## Matching a required density within a set of crystals of space group R-3

The task is to find which of 13 crystals of space group R-3 has a density of 6.900 g/cm³, within 0.200 g/cm³. The density is calculated with GFN1-xTB in tblite 0.8.0, one candidate at a time. The following table lists the known mean atomic mass of every candidate.

| candidate | mean atomic mass (u) |
|---|---|
| C | 12 |
| AgMo6S8 | 63 |
| TlMo6Se8 | 94 |
| LiMo6Se8 | 81 |
| NbRu3O8 | 44 |
| TlMo6S8 | 69 |
| InMo6S8 | 63 |
| Mo6PbS8 | 69 |
| PdPt3Se8 | 110 |
| LiW6Se8 | 116 |
| LiMo6S8 | 56 |
| ScGa3O6 | 35 |
| Mo6SbSe8 | 89 |

The choice is guided by what earlier results show for crystals of space group R-3: a higher mean atomic mass usually comes with a higher density.

The search starts with TlMo6S8. Its density is 5.641 g/cm³.

The result lies below the target. We therefore turn to a crystal with a higher mean atomic mass, namely Mo6SbSe8 (89 u), and obtain 6.984 g/cm³.

The result meets the target of 6.900 g/cm³ within the tolerance, and this crystal is the one sought.